Calculations with LDA, done in SIESTA, are used to find the biaxial strain in the (0001) plane at which the minimum optical phonon frequency of HfB2 (P6/mmm) comes to 458 cm⁻¹, within a tolerance of 1 cm⁻¹. For reference, the available settings are 0, +0.8, +1.6 and +2.4 %, and no others.

A first run is made at 0 %. The result is 462 cm⁻¹. A value above the target at the outermost setting leaves settings on one side only. The next, +1.6 %, yields 454 cm⁻¹.

A linear estimate from the last two runs puts the target near +0.80 %. The closest setting that can be used is +0.8 %, and it gives 458 cm⁻¹. The result meets the target within the tolerance, which ends the search after three runs.